**Finding the thickness of a film with (100) faces for a set electron affinity in SnO2 (P4_2/mnm)**

This entry finds the thickness of a film with (100) faces at which the electron affinity of SnO2 (P4_2/mnm) reaches 6.744 eV, within 0.020 eV. Calculations with LDA in GPAW 26.7.0 supply each value. The geometries rest on a prior relaxation with PBEsol, a different method from the one used for the values. Only the settings 4.8, 7.2, 9.5 and 11.9 Å are available for this search.

At 7.2 Å, the first calculation gives 6.582 eV. That falls short of the target. To learn which way to go, a second run at 11.9 Å follows and returns 6.864 eV.

The target lies between the results at 7.2 Å and 11.9 Å, so the next run uses 9.5 Å, which lies between them. It gives 6.744 eV. This result is close enough to 6.744 eV, and the search ends after three runs.

For reference, the table lists each run in the order in which it was performed.

```json
[
  {"thickness (Å)": 7.2, "electron affinity (eV)": 6.582},
  {"thickness (Å)": 11.9, "electron affinity (eV)": 6.864},
  {"thickness (Å)": 9.5, "electron affinity (eV)": 6.744}
]
```